Among 13 crystals that contain arsenic, a crystal is sought whose longitudinal speed of sound lies within 0.1 km/s of 5.1 km/s. The longitudinal speed of sound is obtained candidate by candidate from PET-MAD-S 1.6 calculations in UPET 0.3.1. The table below gives the known mean atomic mass for every candidate.

| candidate | structure | mean atomic mass (u) |
|---|---|---|
| Al4As3P | Cm | 45.5 |
| Al2In3As2P3 | Cm | 64.1 |
| Al5InAs6 | Pm | 58.3 |
| In5Sb3As2 | R3m | 108.9 |
| Al2In8Sb3AsP6 | Pm | 79.9 |
| Al3GaSbAs3 | Pm | 62.1 |
| Al5SbAs2P2 | Imm2 | 46.8 |
| AlGa2AsN2 | C222_1 | 44.9 |
| BaAsH | R3m | 71.1 |
| Al2InBAs4 | P3m1 | 59.9 |
| AlGa4As3N2 | R3m | 55.9 |
| Al5As4P | R3m | 46.6 |
| Al2Ga3InAsN5 | P3 | 43.6 |

The choice among the candidates draws on earlier results for crystals that contain arsenic, in which those with a higher mean atomic mass mostly have a lower longitudinal speed of sound.

The first candidate is Al4As3P, whose longitudinal speed of sound comes out as 6.1 km/s.

Since the value exceeds the target, the next candidate was chosen with a higher mean atomic mass. This is Al2In3As2P3, at 64.1 u, and the result was 5.1 km/s.

The result matches the target of 5.1 km/s, so this is the crystal that was looked for.